## Finding a crystal with the right maximum atomic spin moment among crystals of space group Fmmm

Among 12 crystals of space group Fmmm, we are looking for one with a maximum atomic spin moment of 1.825 μB, within 0.100 μB. We compute the maximum atomic spin moment for one crystal after another, using PBE in VASP 6.6.1. We start from what earlier calculations tell us about the mean nearest-neighbour distance of each candidate:

| candidate | mean nearest-neighbour distance (Å) |
|---|---|
| FePd2Pt | 2.714 |
| Mn | 2.428 |
| FeMoB | 2.275 |
| CoNiB | 2.122 |
| Fe2Pd | 2.616 |
| Mn2AlIn3Co2 | 2.722 |
| Fe4Co | 2.454 |
| BaCo2CO | 2.063 |
| FeWB | 2.294 |
| ScCoSn | 2.687 |
| Fe2Co | 2.449 |
| Co | 2.392 |

Among crystals of space group Fmmm, earlier results show that a larger mean nearest-neighbour distance mostly comes with a larger maximum atomic spin moment. This guides which candidate we try next.

1. We begin with Fe4Co. The calculation gives 2.496 μB.
2. The result exceeds the target, so a smaller mean nearest-neighbour distance is needed. FeWB has 2.294 Å and gives 1.945 μB.
3. The linear estimate from the last two results is a mean nearest-neighbour distance of about 2.259 Å. We take FeMoB (2.275 Å), the closest one left, and get 1.892 μB.

This result is close enough to 1.825 μB, which makes it the crystal we were after.